This search looks for the strain along [0001] under uniaxial stress at which the phonon-limited resistivity at 300 K of Ti2SnC (P6_3/mmc) comes to 13.08 μΩ cm, within 0.06 μΩ cm, using PBEsol in the unnamed plane-wave code. The available runs cover -2, -1, 0, +1 and +2 % and no other settings.

Starting at 0 %, the calculation gives 13.38 μΩ cm.

Too high, and with only one run the right direction is unclear, so we probe -1 %, which returns 13.19 μΩ cm.

A straight line through the two latest results meets the target near -1.6 %, so the next run uses -2 % and returns 12.89 μΩ cm.

The target of 13.08 μΩ cm lies between the results for -2 % and -1 %, which are neighbouring settings, but neither result falls within the tolerance. The closest is -1 %, with 13.19 μΩ cm. A straight line between the two results reaches the target at about -1.4 %.